Worked solution: a target surface energy among films with (11-20) faces

Problem: which of 8 films with (11-20) faces has a surface energy of 0.5 J/m², within 0.1 J/m²? I calculate the surface energy with PBE in the unnamed plane-wave code, one candidate at a time. I start from the mean nearest-neighbour distances found in earlier calculations, listed here for each candidate.

| candidate | crystal structure | film | mean nearest-neighbour distance (Å) |
|---|---|---|---|
| FeCoNi(11-20) | P3m1 | 5.0 Å | 2.40 |
| AlInO3(11-20) | R3m | 8.2 Å | 1.90 |
| Bi(11-20) | R-3m | 9.2 Å | 3.07 |
| CdHgTeS(11-20) | P3m1 | 6.7 Å | 2.58 |
| WSiC2(11-20) | P6_3mc | 4.7 Å | 1.88 |
| AlGa2In2As5(11-20) | R3m | 6.3 Å | 2.53 |
| Al2Ga3P5(11-20) | R3m | 7.8 Å | 2.35 |
| GaAlN2(11-20) | P3m1 | 9.5 Å | 1.88 |

Earlier results for films with (11-20) faces show that those with a larger mean nearest-neighbour distance mostly have a lower surface energy. I use this to choose the next candidate.

1. My first choice is Bi(11-20), which gives 0.3 J/m².
2. The value is too low, so the next candidate is CdHgTeS(11-20), with a smaller mean nearest-neighbour distance of 2.58 Å. It yields 0.1 J/m².
3. The result for CdHgTeS(11-20) moved away from the target, against the rule of thumb. So the mean nearest-neighbour distance is not all that counts, and I continue the search. Since that falls short, I pick FeCoNi(11-20), with the smaller mean nearest-neighbour distance of 2.40 Å. Its result is 2.3 J/m².
4. Linear estimate: a mean nearest-neighbour distance of about 2.55 Å. Among the remaining crystals AlGa2In2As5(11-20) is closest, with 2.53 Å, and I find 0.5 J/m².

This is the crystal I was looking for, found after four runs.